Problem: determine the biaxial strain in the (001) plane that gives Si2GeN4 (P2_1/m) a mean nearest-neighbour distance of 1.7446 Å ± 0.0008 Å. Method: PET-OMAD-S, as run in UPET 0.3.1. Only the settings -3, -2, -1 and 0 % can be computed.

At 0 %, the starting point, the result is 1.7495 Å. The value so far is too high. Since stretching a crystal usually moves its atoms apart, the next setting is −2 %, which gives 1.7394 Å. From a linear estimate based on the last two runs, the target should be reached at roughly −1.0 %. The nearest available setting is −1 %, so the next run is made there. It gives 1.7449 Å. This meets the target of 1.7446 Å within the tolerance. The search is complete.